### Tuning the change in volume per atom of WP2 (C2/m) by pressure

The aim was to find the pressure that brings the change in volume per atom of WP2 (C2/m) to -2.6 %, within 0.1 %. I calculated it with PET-OMat-S in UPET. I can only run the calculation at the following settings: 1.5, 3, 4.5 and 6 GPa.

The first run, at 3 GPa, gives -1.8 %. Too high, but from one run alone I could not tell which way to move. A second run at 6 GPa gives -3.4 %. A straight line through the last two runs reaches the target at about 4.5 GPa. The nearest setting available is 4.5 GPa, which gives -2.6 %. This is within the tolerance, so I ended the search here.